The workflow calculates the Debye temperature of 10 crystals that contain titanium, one at a time. It stops when a result lies within 10.0 K of 574.7 K. The calculations use MACE-MPA-0 in MACE.

The mean atomic mass of every candidate is already known and is listed below.

| candidate | mean atomic mass (u) |
|---|---|
| HfTiTaSi6 (P2) | 64.0 |
| TiNbMo2N4 (P3m1) | 48.6 |
| TiCrN2 (P4/mmm) | 32.0 |
| TiNbRu4 (F-43m) | 90.8 |
| Ba2TiRuO6 (P4/mmm) | 52.0 |
| TiOsTe (half-Heusler) | 121.9 |
| Ba2LaTi3O8 (P4/mmm) | 48.9 |
| HfTi2WO8 (Cm) | 48.8 |
| ZrTiW12 (Cmmm) | 167.5 |
| Ti5AlRuC3 (R3m) | 40.3 |

Among crystals that contain titanium, a higher mean atomic mass mostly goes with a lower Debye temperature. The search uses this to choose the next candidate. HfTi2WO8 is calculated first. It gives 373.9 K. The target is higher than this result. The next choice is TiCrN2, whose mean atomic mass is lower, at 32.0 u. It gives 613.5 K. A straight line through the last two results puts the target at a mean atomic mass of about 34.7 u. Among the remaining candidates, Ti5AlRuC3 comes nearest, at 40.3 u. It gives 575.9 K. This crystal meets the tolerance. The search among candidates is complete.